## Which pressure gives CaMgSO (R3m) the wanted band gap

The task is to find the pressure that gives CaMgSO (R3m) a band gap of 2.29 eV within 0.01 eV. Each run is a PBE calculation in Quantum ESPRESSO. Before these calculations, the structures had been relaxed with PBEsol. Only 0, 2.5, 5 and 7.5 GPa are available as settings for the runs.

Starting at 5 GPa, the result is 2.37 eV.

The result lies above the target, so a second point is needed to find the direction. At 0 GPa the value is 2.25 eV.

Drawing a straight line through the last two results gives roughly 1.7 GPa. The next run is at 2.5 GPa, the nearest available setting, and gives 2.31 eV.

The search ends without a match. The results for 0 GPa and 2.5 GPa, which are adjacent settings, bracket 2.29 eV, yet both miss the tolerance. Best is 2.5 GPa with 2.31 eV, and interpolating linearly gives about 1.7 GPa.